Our goal was a lattice parameter a of 16.963 Å, within 0.005 Å, for Al5GaAsP5 (Cm). The question was which share of P replaced by S gave this, and we found out by calculation with PET-MAD-S 1.6 in UPET 0.3.1. We could only run calculations at 0, 6.67, 10 and 20 %, so we limited the search to these settings.

At 6.67 %, the first calculation gave 16.950 Å. That was too low. To learn which way the value changed, we ran a second calculation at 20 %, which gave 16.831 Å. The last step went the wrong way, so we moved to the other side, to 0 %. It gave 16.963 Å. That result fell within the tolerance of the target, and we ended the search after three runs.